The aim was a minimum direct gap of 2.279 eV for AlInCu2O4 (P2/m), with a tolerance of 0.006 eV, reached by varying the biaxial strain in the (100) plane. All runs were done in PySCF 2.15.1 at the HSE06 level. Before these calculations, all structures had been relaxed with r2SCAN. Runs were available for -1, -0.5, 0, +0.5 and +1 %, and only for these.

At 0 %, the starting point, the result was 2.218 eV. Since the result was too low and a single run gave no direction, a second run followed at -0.5 %. The result was 2.248 eV. Taking a straight line through the previous two runs, the target lay at about -1.02 %. -1 % was the nearest setting available and gave 2.279 eV. This lay close enough to 2.279 eV, and the search was ended after three runs.

The following table records every run in the order it was made.

```json
[
  {"strain (%)": 0, "minimum direct gap (eV)": 2.218},
  {"strain (%)": -0.5, "minimum direct gap (eV)": 2.248},
  {"strain (%)": -1, "minimum direct gap (eV)": 2.279}
]
```